### Maximum zone-centre phonon frequency without LO shift of AlP (wurtzite) as a function of biaxial strain in the (0001) plane

The aim is to set the biaxial strain in the (0001) plane so that AlP (wurtzite) reaches a maximum zone-centre phonon frequency without LO shift of 416.9 cm⁻¹, to within 1.0 cm⁻¹. Calculations with PBEsol in Quantum ESPRESSO 7.5 are used for this. The available settings are -1, 0, +1 and +2 %. No others can be run.

A first calculation at 0 % gives 434.0 cm⁻¹. That is too high. One run cannot show which way to go, so we try a second setting, at +1 %. It gives 425.0 cm⁻¹. From the last two runs, a linear estimate gives roughly +1.9 %. The closest setting we can use is +2 %. There the value is 416.5 cm⁻¹. This is within the tolerance, so the search ends.